**Candidates for a given density among crystals that contain tungsten**

Among 13 crystals that contain tungsten, a crystal with a density of 8.9 g/cm³, within 0.4 g/cm³, is sought. Candidates are calculated one after the other with r2SCAN in VASP 6.6.1.

The table below lists the known mean atomic mass of each candidate.

| candidate | mean atomic mass (u) |
|---|---|
| CrWO6 (Imma) | 41 |
| ZrW2MoN4 (P3m1) | 76 |
| RuW (Amm2) | 142 |
| TiRu2WO8 (P2/m) | 47 |
| TiVWC2 (R3m) | 61 |
| Hf2WSiO8 (R3m) | 58 |
| Al3IrW (I4mm) | 91 |
| TiWO4 (Pc) | 49 |
| Pt2W (I4/mmm) | 191 |
| Ta2WMoP4 (Pmm2) | 96 |
| HfWN2 (P3m1) | 98 |
| HfWN2 (P-6) | 98 |
| TaVWP3 (Cm) | 85 |

For crystals that contain tungsten, it is known from earlier results that a higher mean atomic mass mostly goes with a higher density. Candidates are chosen with this in mind.

A first calculation was made for Ta2WMoP4, giving 10.5 g/cm³. The last result lies above the target, which points to a crystal with a lower mean atomic mass. TaVWP3, at 85 u, produces 9.7 g/cm³. According to a straight line through the last two results, a mean atomic mass of about 74 u is needed. The nearest remaining candidate, ZrW2MoN4 (76 u), gave 12.0 g/cm³. The result for ZrW2MoN4 moved away from the target, against the rule of thumb, so the mean atomic mass is evidently not all that counts. The search was continued. Since the result was too high, TiRu2WO8 was chosen next for its lower mean atomic mass of 47 u. A value of 7.2 g/cm³ was obtained. From a straight line through the last two points, the target is expected at a mean atomic mass of about 57 u. The run was made for Hf2WSiO8, whose mean atomic mass of 58 u is closest, giving 3.8 g/cm³. Contrary to the rule of thumb, Hf2WSiO8 gave a value further from the target, which shows that the mean atomic mass does not decide the matter alone. The search was then continued. Since the result was too low, TiVWC2 was chosen next for its higher mean atomic mass of 61 u. A value of 9.1 g/cm³ was obtained. With this result, the crystal sought is identified, and the search is stopped.